Search for the biaxial strain in the (0001) plane that gives Zr2CN (R-3m) a target density

At which biaxial strain in the (0001) plane does Zr2CN (R-3m) have a density of 7.009 g/cm³? A deviation of up to 0.010 g/cm³ is accepted. The search uses PBEsol calculations run in Quantum ESPRESSO 7.5. Calculations can be performed at -1.5, -0.75, 0, +0.75 and +1.5 % and at no other setting.

Run 1: +0.75 %. Result: 6.981 g/cm³.

The current value is too low. It is known that stretching a crystal usually lowers its density. The next setting is chosen on that basis. The run uses -0.75 %. It gives 7.125 g/cm³.

The target is bracketed by -0.75 % and +0.75 %. A run at 0 % follows. It gives 7.052 g/cm³.

The search ends without a match. The target, 7.009 g/cm³, falls between the results for 0 % and +0.75 %. These two settings are adjacent. Neither lies within the tolerance. The best result is 6.981 g/cm³, obtained with +0.75 %. Interpolating linearly gives about +0.45 %.